Search over strain along [110] under uniaxial stress for a target mean nearest-neighbour distance in Co (fcc)

The question here is at which strain along [110] under uniaxial stress the mean nearest-neighbour distance of Co (fcc) reaches 2.475 Å, within 0.002 Å. We answer it with calculations using PET-OMat-S in UPET. Results can be looked up for the settings -1.5, -1, -0.5 and 0 %, but not for any intermediate setting.

A first calculation at 0 % yields 2.486 Å. Given that the value is too high and that stretching a crystal usually moves its atoms apart, the appropriate next setting is −0.5 %. It yields 2.474 Å. Since this is within the tolerance, the search is complete.